## A search over share of In replaced by Y for the wanted lattice parameter c of In2O3 (Pbcn)

Which share of In replaced by Y brings the lattice parameter c of In2O3 (Pbcn) to 5.6854 Å? We accept anything within 0.0100 Å. To find out, we run r2SCAN+D3(BJ) in the unnamed code. Nothing between the listed points is computed. The available settings are 0, 25, 62.5, 75 and 100 %.

The search begins at 100 %, which gives 5.8616 Å. With the extreme setting yielding an excessive value in the first run, the remaining candidates all lie on a single side. The subsequent calculation at 62.5 % returns 5.7967 Å.

We moved toward the target but stopped short. The next run is at 25 %, further on. That gives 5.6876 Å. This meets the target 5.6854 Å within the tolerance. No more runs are needed.